## Finding a crystal with a set band gap among crystals of space group C2

To find which of 11 crystals of space group C2 reaches a band gap of 1.26 eV within 0.10 eV, we ran HSE06@PBE calculations in GPAW 26.7.0, one candidate at a time. Structure relaxation had been done in advance, with PBE. We used the known mean atomic mass of the candidates, listed here.

```
candidate,mean atomic mass (u)
LaLuNb2O8,52.31
In2HgAs2Br2,105.70
CsGeI2Br,107.85
Na6TeSCl2,36.85
In2CdTe2Se2,107.88
ZnHg2Te3,141.56
Na6TaNbO16,27.82
CdHgS2,94.28
ZnHg2S3,93.79
Al2B3As5,46.10
ZnHg2Se3,117.25
```

Among crystals of space group C2, a higher mean atomic mass had mostly gone with a smaller band gap in earlier results, and we chose candidates accordingly.

For CdHgS2, the first candidate, the result was 1.44 eV.

Too high. The next candidate, In2HgAs2Br2, had a higher mean atomic mass of 105.70 u and came out at 1.79 eV.

Against the rule of thumb, In2HgAs2Br2 took the result further from the target. The mean atomic mass alone did not decide it, and we continued. Since the result was too high, we chose ZnHg2Se3, with a higher mean atomic mass (117.25 u). Its result was 1.67 eV.

This was too high, so a crystal with a higher mean atomic mass came next: ZnHg2Te3, whose mean atomic mass is 141.56 u. It gave 1.21 eV.

This crystal met 1.26 eV, which ended the search after four runs.